### Finding the share of Ge replaced by Si that gives Ge3SnO8 (C2/m) a chosen lattice parameter b

The aim here is a lattice parameter b of 5.89 Å for Ge3SnO8 (C2/m), to within 0.01 Å, by adjusting the share of Ge replaced by Si. Each trial is a calculation with rigid-ion Morse in LAMMPS 22 Jul 2025. The calculations can only be carried out at a fixed set of settings, namely 0, 33.3, 66.7 and 100 %.

We begin at 100 %, which gives 5.80 Å. The first run already used a setting at one end of the available range, and its result came out too low. That leaves only settings on one side to try, so the next run uses 66.7 %. It gives 5.84 Å. A straight line through the last two runs reaches the target at about 25 %. The nearest available setting is 33.3 %, which gives 5.89 Å. With this, the target of 5.89 Å is met within the tolerance, and no further runs are needed.